Finding a crystal with a set density among crystals that contain aluminium

To find the crystal among 10 crystals that contain aluminium whose density is 5.26 g/cm³, within 0.10 g/cm³, the candidates were calculated one by one with VASP at the PBE level.

For each candidate, the mean atomic mass is already known, as shown in the table below.

\begin{tabular}{lrr}
\hline
candidate & structure & mean atomic mass (u) \\
\hline
Al2Cu & P-1 & 39.17 \\
AlAs4 & P-4m2 & 65.33 \\
ScAl3N3 & P6/mmm & 23.99 \\
AlGa2InB4P8 & Cm & 35.77 \\
AlCo & rock salt & 42.96 \\
AlRu4 & P6/mmm & 86.25 \\
Ta2Al3 & P6/mmm & 88.57 \\
Al3WB2 & P6/mmm & 47.73 \\
AlN & Cmm2 & 20.49 \\
GaAlN2 & R3m & 31.18 \\
\hline
\end{tabular}

The choice of candidates was guided by earlier results for crystals that contain aluminium, which show that those with a higher mean atomic mass mostly have a higher density as well.

Starting with Al3WB2, the density comes out as 6.74 g/cm³.

The value is above the target, so the search moves to a candidate with a lower mean atomic mass. This is ScAl3N3, whose mean atomic mass is 23.99 u, and it gives 2.27 g/cm³.

A linear estimate from the last two results places the target near a mean atomic mass of 39.87 u. Among the candidates left, Al2Cu is closest at 39.17 u, and its result is 4.41 g/cm³.

A straight line through the last two results puts the target at a mean atomic mass of about 45.20 u. Of the remaining candidates, AlCo comes closest with 42.96 u, and it gives 5.20 g/cm³.

Since this result lies within the tolerance, this crystal is the one being looked for, and the search was complete after four runs.